## Screening crystals that contain nitrogen by their longitudinal speed of sound

We wish to identify which of 10 crystals that contain nitrogen comes within 0.100 km/s of a longitudinal speed of sound of 7.276 km/s. Each candidate is calculated separately in MACE 0.3.16 with MACE-MPA-0+D3(BJ).

We start from earlier calculations, which provide the volume per atom of each candidate. The following table summarizes them.

\begin{tabular}{lrr}
\hline
candidate & structure & volume per atom (Å³) \\
\hline
ScTaN2O & Cmmm & 16.08 \\
Ca2SiGeN4 & I-4 & 12.48 \\
YScInN3 & Imm2 & 12.76 \\
ScGa5N6 & R3 & 11.73 \\
HfSi5N8 & R-3m & 9.12 \\
Sc2AlGa2N5 & C2/m & 10.04 \\
Si3Ge2SnN8 & Pm & 11.92 \\
Y7AlN8 & Cm & 16.10 \\
YSc2In3N6 & C2/m & 12.51 \\
NaN3 & R-3m & 15.42 \\
\hline
\end{tabular}

To choose among the candidates, we can draw on earlier results for crystals that contain nitrogen. In these, crystals with a larger volume per atom mostly have a lower longitudinal speed of sound.

For the first run we choose Sc2AlGa2N5, and obtain 8.092 km/s.

We are above the target, so we look for a larger volume per atom. The choice falls on Si3Ge2SnN8, with 11.92 Å³, which gives 7.534 km/s.

The last two results define a straight line, which reaches the target at a volume per atom of approximately 12.79 Å³. The remaining candidate nearest to this is YScInN3, with 12.76 Å³, and it gives 7.311 km/s.

Since the value lies within the tolerance, this is the crystal we set out to find. In total the search required three runs.